Using PBE+D3(BJ) in VASP 6.6.1, we looked for the biaxial strain in the (001) plane at which the volume per atom of VPtTe4 (P2/m) comes to 24.341 Å³, allowing a deviation of 0.050 Å³. The available runs are restricted to -3, -2, -1 and 0 %, and intermediate settings were not computed.

A first calculation at -1 % yields 24.485 Å³. So far the result is too high. Because stretching a crystal usually gives it more volume, the search continued with -2 % and obtained 24.258 Å³. The search ends without a match. The settings -2 % and -1 % are neighbours, and the target of 24.341 Å³ falls between their results, yet both miss the tolerance. The closest result, 24.258 Å³, comes from -2 %. Interpolating linearly between the two suggests about -1.6 %.